Our aim is an electron affinity of 2.2 eV for BN (single layer), within 0.1 eV, by choosing the share of B replaced by Al. We find the right setting through PBE+D4 calculations done with CP2K. Only the following settings can be computed: 0, 33.3, 66.7 and 100 %.

We start with 33.3 % and obtain 1.4 eV.

Since the result is too low and one run does not show which way to move, a second run follows at 66.7 %. It yields 1.9 eV.

Fitting a straight line to the last two points, we expect the target at roughly 87 %. The closest available choice, 100 %, yields 2.2 eV.

This is within the tolerance, so the search ends here.